**The pressure at which Ta2Si (I4/mcm) reaches a target c-axis phonon-limited resistivity at 300 K**

Using PBEsol in the unnamed code, we look for the pressure at which the c-axis phonon-limited resistivity at 300 K of Ta2Si (I4/mcm) comes to 22.61 μΩ cm, with a tolerance of 0.20 μΩ cm. Only the settings 0, 4, 8, 12 and 16 GPa are open to us for calculations.

The search starts at 0 GPa, where the result is 27.30 μΩ cm. I start at one end of the range, and the result is too high. This leaves settings on one side only. With 8 GPa, the value becomes 24.62 μΩ cm. The last change helps but falls short, so the next run goes further, to 12 GPa. It yields 23.44 μΩ cm. From a linear estimate based on the last two runs, we expect the target near 14.8 GPa. We run at 16 GPa, the closest available setting, and obtain 22.56 μΩ cm. The result falls within the tolerance, so no further run is needed.